# Picking a crystal from crystals of three elements by its volume per atom

The question is which of 12 crystals of three elements has a volume per atom of 19.4 Å³, within 0.6 Å³. I calculated candidates one at a time using PBE+U in VASP 6.6.1.

The candidates, with their known mean atomic mass:

| candidate | mean atomic mass (u) |
|---|---|
| CaEu4O5 (I4/m) | 73 |
| Rb2VO3 (Cmce) | 45 |
| Eu5Ge2Bi2 (Cmce) | 147 |
| EuCr4Tl8 (I4/mmm) | 153 |
| EuGa2Ge4 (Cmcm) | 83 |
| Eu2Pd3P5 (Ibam) | 78 |
| GdMnP (P-62m) | 81 |
| Gd3MgCo8 (R3m) | 81 |
| TlFe3O6 (P2/c) | 47 |
| Mn2P2O7 (C2/m) | 26 |
| Eu2SnP2 (Ibam) | 97 |
| Gd2Ga10Pd (I4/mmm) | 86 |

The choice follows a trend seen earlier among crystals of three elements, where a higher mean atomic mass mostly goes with a larger volume per atom.

1. For Gd3MgCo8, the first one I calculated, the volume per atom is 15.2 Å³.
2. That is too low, so next is a crystal with a higher mean atomic mass: Eu2SnP2, with 97 u. It gives 28.8 Å³.
3. From a linear estimate over the last two runs, the mean atomic mass should be about 86 u. The closest remaining candidate is Gd2Ga10Pd at 86 u, which gives 19.6 Å³.

That matches the target of 19.4 Å³ within the tolerance, so this crystal is the one, found after three runs.